Finding which of the 11 crystals that contain hafnium has a density of 7.0 g/cm³, within 0.3 g/cm³, meant calculating the candidates one after the other, which I did with RPBE in Quantum ESPRESSO 7.5.

The table below lists the mean atomic mass of each candidate, which was already known.

```
candidate	mean atomic mass (u)
HfTiN2 (P4/mmm)	64
HfTiPb2O6 (P4/mmm)	74
HfN (rock salt)	96
ZrHf3Si4S4 (I4mm)	72
ZrHfSi2S2 (Imma)	65
HfBe5 (P6/mmm)	37
Zr3HfSi4S4 (I4mm)	58
HfWN2 (P-6m2)	98
HfTi3O8 (C222)	38
ZrHfN2 (P4/mmm)	74
HfTi2CN2 (P3m1)	52
```

Among crystals that contain hafnium, a higher mean atomic mass has mostly gone with a higher density in earlier results, which helped decide which candidate to try.

My first choice was ZrHfSi2S2, and its density turned out to be 6.3 g/cm³. Since the result was below the target, I moved to HfTiPb2O6, with a higher mean atomic mass of 74 u, and got 8.9 g/cm³. This was too high, which called for a lower mean atomic mass. I chose ZrHf3Si4S4 at 72 u, and the result was 7.0 g/cm³. That matches 7.0 g/cm³, so this crystal is the one the search was after.